### The minimum direct gap of SiGe (zinc blende) as a function of biaxial strain in the (001) plane

Using G0W0@PBE in VASP 6.6.1, we search for the biaxial strain in the (001) plane that gives SiGe (zinc blende) a minimum direct gap of 1.980 eV, within a tolerance of 0.020 eV. The crystal structures had been relaxed beforehand, using PBE. Calculations can be done at -0.75, 0, +0.75 and +1.5 % and at no other settings.

A first run at 0 % comes out at 2.138 eV. That is too high, and one run cannot tell us which way to go, so we try +1.5 % next. It gives 1.803 eV. Going by a straight line through the two latest runs, the target sits at about +0.71 %. We run at +0.75 % and obtain 1.970 eV. This is within the tolerance, and no further runs are needed.

The table below lists all the runs described above, in the order they were made.

| strain (%) | minimum direct gap (eV) |
|---|---|
| 0 | 2.138 |
| 1.5 | 1.803 |
| 0.75 | 1.970 |